### Which biaxial strain in the (11-20) plane brings the effective electron mass of HfTiPb2O6 (R3m) to a set value?

The task is to find the biaxial strain in the (11-20) plane at which HfTiPb2O6 (R3m) has an effective electron mass of 1.40 mₑ, within 0.01 mₑ. Calculations with GLLB-SC in GPAW provide the answer. All calculations use geometries relaxed beforehand with PBEsol. Only the settings 0, +0.5, +1 and +1.5 % are available for runs.

The first run, at 0 %, gives 1.45 mₑ.

The first value is too high, and the setting behind it already lies at the edge of the range. The remaining candidates all lie on one side, and +0.5 % comes next. It yields 1.40 mₑ.

With this result the search is complete.